**Finding the biaxial strain in the (100) plane that gives Zr3HfO8 (P-4m2) a target mean nearest-neighbour distance**

We want to find the biaxial strain in the (100) plane that brings the mean nearest-neighbour distance of Zr3HfO8 (P-4m2) to 2.0728 Å, give or take 0.0005 Å, using PBE in Quantum ESPRESSO 7.5. Runs can be done at 0, +0.75, +1.5 and +2.25 %, but not at any setting in between or beyond.

The search begins at 0 %, with a result of 2.0765 Å.

Starting at one end of the range gave a value above what we want. From here the search can only go one way, so we try +0.75 %. The result is 2.0729 Å. That meets the target of 2.0728 Å. The search is complete after two runs.